## Finding the strain along [001] under uniaxial stress that gives ZnIn2O4 (spinel) the wanted band gap

Using HSE06@PBE in GPAW 26.7.0, I search for the strain along [001] under uniaxial stress at which the band gap of ZnIn2O4 (spinel) equals 2.650 eV, within 0.002 eV. For the structures themselves I relied on a prior relaxation with PBE. I can only run the calculation at the following settings: -2.4, -1.2, 0, +1.2 and +2.4 %.

I start with a run at 0 % and obtain 2.638 eV. That is too low, and a single run does not tell me which way to go, so I make a second run at +1.2 %. It gives 2.603 eV. Since the last step took me further from the target, the next run is at -2.4 %, on the other side. It yields 2.649 eV. That meets the tolerance, and the search is complete.